Among 15 crystals of space group C2/m, which one reaches a maximum zone-centre phonon frequency without LO shift of 448.6 cm⁻¹ within 30.0 cm⁻¹? PET-MAD-S 1.6 calculations in UPET test one candidate at a time.

The volume per atom of each candidate is known from earlier calculations and is listed below.

```
candidate    volume per atom (Å³)
K2SiPbTe4                    33.6
SiGe2                        21.9
YScN2                        13.1
Hf3Ti2NbC6                   11.5
AlWS4                        18.9
Zr2TiNbN4                    11.1
Sr2ZrCN4                     13.8
YScBN3                       10.8
WMoB8                         8.4
Pb4TeSeS2                    29.4
Pb2AsPS6                     21.3
Sn2Pb2Te3Se                  32.5
TiMoN2                        9.9
Cs2SiS4                      32.2
Hf3As4                       21.5
```

For crystals of space group C2/m, earlier results link a larger volume per atom to a lower maximum zone-centre phonon frequency without LO shift in most cases. The choice of the next candidate follows this trend.

First comes WMoB8. Its maximum zone-centre phonon frequency without LO shift is 897.8 cm⁻¹. Too high, so the search moves to a larger volume per atom. The choice is SiGe2, with 21.9 Å³, which gives 456.6 cm⁻¹. The result lies within the tolerance, so this crystal is the one sought. The search took two runs.